Task: set the uniaxial strain along y so that the volume per atom of Ti3Al (P6_3/mmc) is 16.37 Å³, within 0.01 Å³. Method: r2SCAN. Program: the unnamed code. The available settings are -4.87, -1.37, -1.31, -1.15 and 0 %. No other setting can be run.

Start at 0 %. The run gives 16.56 Å³. The value is too high. We know that stretching a crystal usually gives it more volume. So we move to -1.15 %. The result is 16.37 Å³. The target 16.37 Å³ is met within the tolerance. The search ends here.